To find the biaxial strain in the (001) plane that brings the volume per atom of Fe2PtRu (P4/mmm) to 12.94 Å³ (within 0.01 Å³), a series of PBEsol calculations was run in GPAW 26.7.0. Only the following settings can be checked: -0.5, 0, +0.5 and +1 %.

At 0 %, the starting point, the result is 12.84 Å³. The value so far is too low. Since stretching a crystal usually gives it more volume, the next run moves to +0.5 %, which gives 12.89 Å³. The next setting comes from a straight line through the last two runs, which hits the target at roughly +1.00 %. Nearest available is +1 %, with 12.94 Å³. Since this is within tolerance, the search ends after three runs.